Search over pressure for a specified density of GaRu (CsCl type)

The task is to find the pressure at which the density of GaRu (CsCl type) reaches 10.589 g/cm³, to within 0.010 g/cm³. Calculations with r2SCAN in the unnamed plane-wave code are used to answer it. Runs are limited to 0, 1.5, 3, 4.5 and 6 GPa, and no intermediate settings are available.

A first calculation at 0 GPa yields 10.526 g/cm³. Because pressure raises the density, a value that is too low points towards 1.5 GPa. That setting is run next and yields 10.595 g/cm³. This is within tolerance of the target, so the search ends after two runs. An interpolation between the results places an exact 10.589 g/cm³ at about 1.37 GPa.